I searched 11 crystals of space group I-4m2 for a mean nearest-neighbour distance of 2.919 Å within 0.040 Å. The mean nearest-neighbour distance of each candidate was computed individually with PBEsol in SIESTA.

The following table gives the known mean atomic mass for every candidate.

| candidate | mean atomic mass (u) |
|---|---|
| GePb3C2 | 119.7 |
| Ga3AsP2 | 57.7 |
| InGeBiTe4 | 129.5 |
| SnPb4Se5 | 134.2 |
| Cd3Hg2Te4Se | 132.8 |
| SnPb | 163.0 |
| In2BSb3 | 101.0 |
| TaSi2C3 | 45.5 |
| GaGeBiS4 | 68.5 |
| HfSi2SnO8 | 40.1 |
| AlGa2AsP2 | 50.5 |

Earlier results for crystals of space group I-4m2 show that those with a higher mean atomic mass mostly have a larger mean nearest-neighbour distance, and I used this to guide the choice.

1. I began with GePb3C2, which gave 2.421 Å.
2. This is too low, so I turned to a crystal with a higher mean atomic mass: SnPb4Se5, whose mean atomic mass is 134.2 u. It gave 2.912 Å.

That places the crystal within the tolerance, and the search among the candidates ended there.